A series of PET-OMat-S calculations with UPET 0.3.1 was used to identify the biaxial strain in the (001) plane at which the strain normal to the plane of CoPd2RuSi8 (P4mm) comes to 4.8 %, within 0.5 %. Calculations are available only at the following settings: -3, -1.5, +1.5 and +3 %.

We began at +1.5 %, which yields -2.3 %.

Because a crystal that is stretched in a plane usually gets thinner across it, a value that is too low indicates on which side the target lies. The next run was therefore made at -1.5 % and yielded 2.4 %.

A linear estimate from the last two results places the target near -3.0 %. At the closest available setting, -3 %, we obtain 4.9 %.

The tolerance is thus satisfied, and the search terminates after three runs.